The question is which of 11 crystals that contain molybdenum has a shear modulus of 132.36 GPa, within 4.00 GPa. The shear modulus is calculated for one candidate at a time with optB88-vdW in CP2K 2026.2.

For each candidate, the volume per atom is known from previous calculations and is shown below.

```
candidate,structure,volume per atom (Å³)
NbWMo6,Pmmm,16.22
WMo,CsCl type,15.92
NbWMo2S8,P-6m2,18.56
WMo3S8,Imm2,18.49
MoTeSe,P6_3mc,24.33
NbMoN2,P-6m2,10.72
NbMo3,P4/mmm,16.46
WMoTe4,P-6m2,27.26
TaVMo,P3m1,15.83
MoP,WC type,14.74
MoSeS,P3m1,19.82
```

For crystals that contain molybdenum, earlier results show that the shear modulus is mostly lower where the volume per atom is larger, so the search follows that trend.

First up is TaVMo, with a result of 63.52 GPa. That is too low, so the next candidate should have a volume per atom that is smaller: NbMoN2, with 10.72 Å³. It gives 182.29 GPa. A linear estimate from the last two results points to a volume per atom of roughly 12.87 Å³. The nearest remaining crystal is MoP (14.74 Å³), and its result is 133.38 GPa. This is the one we were after, which ends the search after three runs.